Which of 8 sheets that contain selenium has an electron affinity of 3.452 eV? A deviation of up to 0.050 eV is accepted. The electron affinity is computed with revTPSS in VASP, for one crystal after another. The structures used here come from a prior relaxation with PBE+D3(BJ).

Earlier calculations provide the starting data. The table lists the band gap for each candidate.

```
candidate             form  band gap (eV)
MoSe2             2 layers           1.10
WSe2          single layer           1.68
HfSe2         single layer           0.56
Zr2Se3S       single layer           0.48
GeSn2Se6          2 layers           0.32
WMoSe4            2 layers           1.14
InSe              3 layers           0.97
Ga3In3Te2Se4  single layer           1.60
```

Among sheets that contain selenium, a larger band gap mostly goes with a smaller electron affinity. The search uses this to choose the next candidate.

The first calculation is for GeSn2Se6. The electron affinity is 5.542 eV. The value exceeds the target. A crystal with a larger band gap is chosen next: WSe2, at 1.68 eV. It gives 3.470 eV. This is the crystal the search was looking for. It was found after two runs.